Among 12 crystals of space group Amm2, which one reaches a formation energy of -1.39 eV/atom, within 0.10 eV/atom? Candidates are calculated one by one with AM05 in SIESTA. Earlier calculations give the mean nearest-neighbour distance of every candidate, listed below.

```
candidate	mean nearest-neighbour distance (Å)
BaSrZr2O6	2.21
Cd3PbTe4	2.87
ZnCd3Te3Se	2.64
Cd3PbSe4	2.69
TaNbN2	2.19
In4AsP3	2.58
CaTiO3	1.98
NbSn2BiO6	2.05
Al4AsP3	2.39
MgZn3O4	1.95
ZrHf3N2	2.22
Cd3PbS4	2.58
```

Among crystals of space group Amm2, a larger mean nearest-neighbour distance mostly goes with a higher formation energy, at least in earlier results. That is a useful guide here.

For Cd3PbTe4, the first candidate, the calculation gives -0.26 eV/atom.

Since the result is above the target, I picked In4AsP3, with a smaller mean nearest-neighbour distance of 2.58 Å, and got -0.22 eV/atom.

That moved away from the target for In4AsP3, so the rule based on mean nearest-neighbour distance clearly has limits. To bring the value down, ZrHf3N2 is next, as its mean nearest-neighbour distance is smaller (2.22 Å). The result is -1.46 eV/atom.

With that, the search is over, since this crystal meets the target within tolerance.